The effective hole mass of crystals that contain aluminium: picking a crystal that meets a target

Here is a search problem. Which of these 12 crystals that contain aluminium has an effective hole mass of 0.19 mₑ to within 0.02 mₑ? We answer it with VASP 6.6.1 at the PBE level, one candidate after another.

Earlier calculations give the minimum direct gap for each candidate, as listed here.

```
candidate     structure  minimum direct gap (eV)
YAlN2            P4/mmm                     0.30
Al5Sb4As           Imm2                     0.92
Al2InP3            P3m1                     1.75
Al3In2As3P2         R3m                     0.75
LuAlGaN3           Imm2                     1.69
Ga3AlN4              Pm                     2.22
Ga3AlAs4          P-43m                     0.53
Al3BP4               Cm                     0.83
Al3Ga3In2N8          Pm                     1.00
AlInHgTe2Se2         C2                     0.80
Al5InAs3P3           Cm                     1.35
AlGaAg2Te4          I-4                     0.57
```

To choose the next candidate, we use a trend from earlier results for crystals that contain aluminium: where the minimum direct gap is larger, the effective hole mass is mostly larger too.

First up is AlInHgTe2Se2, with a result of 0.23 mₑ.

That's above the target. Next is Al3In2As3P2, whose minimum direct gap is smaller at 0.75 eV, and it gives 0.20 mₑ.

This crystal meets the target, and we have found it after two runs.